The density of BaCaMg4As4 (P2/m) was calculated with UPET at the PET-OMAD-S level for several values of the biaxial strain in the (001) plane, until a value of 3.887 g/cm³ was reached within 0.007 g/cm³. Runs can be performed only at the settings -2.4, -1.6, -0.8 and 0 %, and no intermediate values are accessible.

At 0 %, a value of 3.844 g/cm³ was obtained. The value obtained so far was too low. Since stretching a crystal usually lowers its density, the search moved to −1.6 %, which gave 3.930 g/cm³.

A straight line through the last two runs reaches the target at about −0.80 %. The nearest available setting, −0.8 %, gave 3.886 g/cm³. The deviation from the target of 3.887 g/cm³ is smaller than the tolerance, and the search was stopped at this point.